## Setting the volume per atom of Si2GeO6 (C2) through adjustment of the strain along [001] under uniaxial stress

Using LAMMPS 22 Jul 2025 with rigid-ion Morse, a series of runs is made to locate the strain along [001] under uniaxial stress at which the volume per atom of Si2GeO6 (C2) matches 13.74 Å³ to within 0.02 Å³. It should be borne in mind that the workflow permits runs at -1.2, 0, +1.2 and +2.4 % alone.

Run one is made at -1.2 % and gives 13.61 Å³.

It is known that stretching a crystal usually gives it more volume. With the present value too low, the search therefore moves to +1.2 %, which returns 13.89 Å³.

Fitting a straight line to the last two results puts the target at roughly -0.1 %. The closest setting that can be used is 0 %, and it gives 13.73 Å³.

That lies within tolerance of the target of 13.74 Å³, and the search stops after three runs.